Using PBE in VASP, candidates from 11 crystals that contain nickel are calculated one after another to find a density of 8.0 g/cm³, within 0.3 g/cm³.

The following table gives the mean atomic mass of each candidate, which is already known.

\begin{tabular}{lrr}
\hline
candidate & structure & mean atomic mass (u) \\
\hline
SrCaZn5Ni5 & Cmm2 & 62.3 \\
K2NiO2 & I4/mmm & 33.8 \\
NiCu2Sn & Ama2 & 76.1 \\
FeCo2Ni2Ru & Pc & 65.4 \\
MnFeCoNi2 & Pc & 57.4 \\
In4Ni6AgPd & Pmm2 & 85.5 \\
AlNiBi2O6 & P4/mmm & 60.0 \\
NiPtIr2Si4 & Pm & 93.8 \\
MnFeNi2 & Pmmm & 57.0 \\
NiCuIr2 & I4/mmm & 126.7 \\
LiNiBrO6 & P312 & 26.8 \\
\hline
\end{tabular}

For crystals that contain nickel, earlier results point to a link: a higher mean atomic mass usually comes with a higher density. The search uses this as a guide.

The search opens with In4Ni6AgPd, which gives 8.4 g/cm³.

With the result too high, FeCo2Ni2Ru is chosen for its lower mean atomic mass of 65.4 u. It yields 9.4 g/cm³.

Against the rule of thumb, FeCo2Ni2Ru takes the result further from the target. The mean atomic mass alone does not decide, and the search goes on. Since the result is above the target, the next candidate has a lower mean atomic mass. The choice is MnFeNi2 (57.0 u), which gives 8.0 g/cm³.

Thus the crystal being looked for is found after three runs.